Using VASP with HSE06, I looked for the pressure at which the band gap of LaLuAl2O6 (P-3m1) came to 5.46 eV, allowing a deviation of 0.03 eV. Runs were possible at 0, 5, 10, 15 and 20 GPa and at no other settings.

I started at 20 GPa, which gave 5.58 eV. The result from the first run, made at an end setting, was too high. Because no setting existed past that end, the search could only continue in one direction, and 10 GPa gave 5.33 eV. The last two runs, joined by a straight line, pointed to about 15.2 GPa. The closest setting I could use was 15 GPa, and it gave 5.46 eV. The result was within the tolerance, which ended the search after three runs.